The aim is to find the strain along [001] under uniaxial stress at which Ge (diamond) has a density of 5.304 g/cm³, within 0.004 g/cm³. The runs use Tersoff in LAMMPS 22 Jul 2025. The possible settings are -1, 0, +1 and +2 %. Values between them were not calculated.

The search starts at 0 %. This gives 5.330 g/cm³.

The result so far was too high. Since stretching a crystal usually lowers its density, the next run used +2 %. It gave 5.275 g/cm³.

By a linear estimate, the target lies at about +0.9 %. The run is made at +1 %, the nearest possible setting. It yields 5.303 g/cm³.

The result lies within the tolerance. No further runs were needed.